### Which strain along [1-100] under uniaxial stress gives Si5SnC6 (R3) the wanted minimum direct gap

The target is a minimum direct gap of 2.523 eV for Si5SnC6 (R3), within 0.010 eV, and the setting to find is the strain along [1-100] under uniaxial stress. The runs used PBE in VASP 6.6.1. Runs are possible only at -2.25, -1.5, -0.75 and 0 %.

Starting at 0 % gives 2.672 eV. With the first run at the limit of the range giving a value that was too high, every remaining setting lies on one side of it. Next in line was -0.75 %, which gave 2.601 eV. A linear estimate through the last two runs gives about -1.57 %. -1.5 % is the nearest setting there, with 2.517 eV. That is close enough to 2.523 eV, so no further runs are needed.

All runs described above are listed below in the order they were made.

| strain (%) | minimum direct gap (eV) |
|---|---|
| 0 | 2.672 |
| -0.75 | 2.601 |
| -1.5 | 2.517 |